**Finding the pressure that gives RuO2 (rutile) the wanted mean nearest-neighbour distance**

I want to know at what pressure the mean nearest-neighbour distance of RuO2 (rutile) comes to 1.925 Å, within 0.001 Å, and I determine this from WC calculations run in SIESTA. Runs are available only at 0, 3, 6 and 9 GPa.

The first run, at 3 GPa, gives 1.932 Å. The value so far is too high. Since pressure usually brings the atoms closer together, I moved to 9 GPa, which gave 1.918 Å.

The straight line through the last two results meets the target at about 6.0 GPa. At 6 GPa, the closest setting, the result is 1.925 Å. The result is within tolerance of the target, so no further runs are needed. Total: three runs.